To find an electron affinity of 3.204 eV within 0.050 eV among 15 films with (11-20) faces, we calculated the candidates one at a time with r2SCAN in the unnamed code. The table below lists the band gap of each candidate, as found in earlier calculations.

```
candidate         crystal structure                     film  band gap (eV)
Ge2Sn(11-20)                   P3m1          8.5 Å, H-capped           1.00
Al2InN3(11-20)                    –  10 Å, In at the surface           1.50
Ge3Sn(11-20)                   P3m1          6.2 Å, H-capped           2.02
AlGa2AsP2(11-20)               P3m1                    7.9 Å           1.50
ZnMoN2(11-20)              P6_3/mmc                    5.8 Å           0.23
MgCN2(11-20)               P6_3/mmc                    8.1 Å           3.64
Al8SiSnC4(11-20)                  –   7 Å, Sn at the surface           0.25
Al4C3(11-20)                   R-3m                    6.6 Å           1.74
MgBe2As2(11-20)               P-3m1                   11.3 Å           1.17
AlInCu2O4(11-20)              P-3m1                    6.2 Å           0.72
ZnInAsTe(11-20)                 R3m                    4.3 Å           1.99
SiGe(11-20)                    P3m1          7.9 Å, H-capped           1.46
SrMg2As2(11-20)               P-3m1                   13.2 Å           1.76
Zn5Te4Se(11-20)                 R3m                    4.2 Å           2.88
ScTlS2(11-20)              P6_3/mmc                    3.7 Å           2.95
```

For films with (11-20) faces, earlier results point to a rule: a larger band gap usually means a smaller electron affinity. That guides the choice of candidates. First up is SrMg2As2(11-20). Its electron affinity comes out at 2.666 eV. Since that is too low, we pick AlInCu2O4(11-20), whose band gap is smaller at 0.72 eV. Its result is 3.938 eV. A straight line through the last two results puts the target at a band gap of about 1.32 eV. Of the crystals left, SiGe(11-20) comes nearest (1.46 eV) and gives 3.239 eV. SiGe(11-20) meets the target with 3.239 eV, after three runs.